Here we look for a crystal with an effective electron mass of 0.276 mₑ, within 0.030 mₑ, among 15 crystals of four elements. One candidate at a time is calculated with LDA using CP2K. Since the band gap of each candidate was calculated earlier, we can list it right away:

<table>
<tr><th>candidate</th><th>band gap (eV)</th></tr>
<tr><td>Sc2Al2GaAs5 (Imm2)</td><td>1.004</td></tr>
<tr><td>Zn2Al3GaO8 (Cm)</td><td>2.397</td></tr>
<tr><td>Mg4Pb4SeS7 (Cm)</td><td>1.153</td></tr>
<tr><td>B4SbAsP2 (Pmm2)</td><td>0.702</td></tr>
<tr><td>MgZn2Cd3Te6 (P31m)</td><td>1.057</td></tr>
<tr><td>Ca2Mg2OF6 (Pmmn)</td><td>4.471</td></tr>
<tr><td>Sc2Al2GaP5 (Imm2)</td><td>1.043</td></tr>
<tr><td>YScB2O6 (R-3)</td><td>4.615</td></tr>
<tr><td>SbAsTe2S (R3m)</td><td>0.358</td></tr>
<tr><td>Mg3Cd5Te6Se2 (R3m)</td><td>0.560</td></tr>
<tr><td>AlGa2In2P5 (I-4m2)</td><td>1.097</td></tr>
<tr><td>MgPbAsP (I2_12_12_1)</td><td>0.317</td></tr>
<tr><td>AlCuBr2Cl2 (Cm)</td><td>1.375</td></tr>
<tr><td>In4SiSnO10 (Amm2)</td><td>1.253</td></tr>
<tr><td>Al2CuAgTe4 (I-42m)</td><td>0.592</td></tr>
</table>

Among crystals of four elements, those with a larger band gap have mostly shown a larger effective electron mass in earlier results. That rule guides the choice here.

As a first try, MgPbAsP gives 0.036 mₑ.

This is too low, so a crystal with a larger band gap is taken next: Mg4Pb4SeS7, with 1.153 eV. It gives 0.746 mₑ.

A straight line through the last two results puts the target at a band gap of about 0.600 eV. Among the crystals left, Al2CuAgTe4 comes nearest (0.592 eV), and it gives 0.101 mₑ.

Next, we draw a straight line through the last two results. It meets the target near a band gap of 0.744 eV, so we take B4SbAsP2, the closest remaining candidate at 0.702 eV, and get 0.296 mₑ.

Here we have found the crystal we wanted, after four runs.